## Finding a suitable formation energy among crystals that contain gallium

One by one, 14 crystals that contain gallium are calculated with PBE in Quantum ESPRESSO 7.5, with the goal of finding a formation energy of -0.389 eV/atom within 0.040 eV/atom.

Earlier calculations give the volume per atom of each candidate, as listed in the following table.

| candidate | volume per atom (Å³) |
|---|---|
| AlGa4PN4 (Imm2) | 13.1 |
| Ga2In3As2P3 (Cm) | 25.4 |
| Ga2SeS (Pmn2_1) | 25.4 |
| ScGaBN3 (P3m1) | 10.7 |
| Mn3GaN (Pm-3m) | 10.8 |
| AlGa2As2P (P3m1) | 22.7 |
| Ga3InSb4 (Amm2) | 31.5 |
| Sc2GaInO6 (Cm) | 12.2 |
| GaAl3N4 (Pm) | 10.9 |
| Y6GaInN8 (C2/m) | 13.9 |
| Ga2SbP (P3m1) | 25.2 |
| Ga5InSb3As3 (Cm) | 27.7 |
| Ga4BiSb3 (P-4m2) | 30.8 |
| Ga2InSbN4 (P-42m) | 14.5 |

Among crystals that contain gallium, a larger volume per atom has mostly gone together with a higher formation energy in earlier results, and the search makes use of this. A first calculation on Ga2In3As2P3 yields -0.285 eV/atom. As the value is too high, the next candidate should have a smaller volume per atom. For Ga2SbP, with 25.2 Å³, the calculation gives -0.202 eV/atom. Contrary to the expected tendency, Ga2SbP lies further from the target. The volume per atom alone does not decide the outcome, and we continue. Since the value is too high, we move to a crystal with a smaller volume per atom, namely AlGa2As2P at 22.7 Å³. Its result is -0.416 eV/atom. This crystal is therefore the one being looked for, and the search stops.